GaAgRe2 (P4/mmm): setting the density through the choice of pressure

The question is at which pressure the density of GaAgRe2 (P4/mmm) reaches 15.65 g/cm³, within 0.03 g/cm³. I approached it with PBEsol calculations in Quantum ESPRESSO 7.5. Runs are possible at 0, 2, 4 and 8 GPa and at no other settings.

At 0 GPa, the calculation gives 15.52 g/cm³. At this point the result is too low. It is known that pressure raises the density, so the search moves to 4 GPa. This gives 15.78 g/cm³.

Drawing a straight line through the two most recent points puts the target near 2.0 GPa, so the next run is at 2 GPa, the closest setting available, and it yields 15.66 g/cm³. This agrees with 15.65 g/cm³ within the tolerance, so no further runs are needed.

All of the runs discussed so far are collected in the following table, in the sequence in which they were performed.

```
pressure (GPa),density (g/cm³)
0,15.52
4,15.78
2,15.66
```